### Searching among crystals of space group I-42d that contain nitrogen for a particular band gap

Which of 15 crystals of space group I-42d that contain nitrogen has a band gap of 4.03 eV, within 0.10 eV? I calculated the band gap with r2SCAN in VASP, one candidate at a time. The atomic positions and cells had been relaxed with PBEsol before I ran these calculations.

The table gives the mean atomic mass of each candidate, which I knew beforehand:

| candidate | mean atomic mass (u) |
|---|---|
| ScInN2 | 47 |
| InAlN2 | 42 |
| NaSbN2 | 43 |
| Ge2SiN4 | 33 |
| TiAlN2 | 26 |
| ZnCN2 | 26 |
| HfSi2N4 | 42 |
| CdCN2 | 38 |
| Si2GeN4 | 26 |
| CaCN2 | 20 |
| GaInN2 | 53 |
| NaPN2 | 20 |
| MgSiN2 | 20 |
| GaAlN2 | 31 |
| YGaN2 | 47 |

Earlier results offer a useful hint for crystals of space group I-42d that contain nitrogen. Those with a higher mean atomic mass mostly have a smaller band gap, so I chose with that in mind.

I started with TiAlN2, which gives 0.00 eV. Falling short of the target, I turned to a crystal with a lower mean atomic mass, CaCN2 at 20 u. It gives 3.98 eV. That value is what I was looking for, so the search ends with this crystal.